Screening crystals of four elements by their mean nearest-neighbour distance

Here 8 crystals of four elements are checked one at a time for a mean nearest-neighbour distance of 1.8342 Å, to within 0.0300 Å, using PBEsol in ABINIT 10.8.3. The candidates and their known mean atomic mass are as follows.

| candidate | mean atomic mass (u) |
|---|---|
| HfSi2GeO8 (Immm) | 36.27 |
| BaBiClO2 (Cmcm) | 82.75 |
| Y2VAlO7 (Cm) | 33.43 |
| HfNbMo2C2 (P3m1) | 81.22 |
| RbAu3PI (P3m1) | 139.04 |
| RbNa3Li4O4 (Pm) | 20.52 |
| ScTaPb2O6 (Pmm2) | 73.63 |
| Al2InSbP2 (P3m1) | 58.75 |

For crystals of four elements, the mean atomic mass and the mean nearest-neighbour distance have mostly risen together in earlier results. So we pick candidates with that in mind.

For ScTaPb2O6, the first candidate, the calculation gives 2.0459 Å. The last result sits above the target. Next comes HfSi2GeO8, with its lower mean atomic mass of 36.27 u, and it gives 1.8259 Å. That fits the target of 1.8342 Å. The crystal is found after two runs.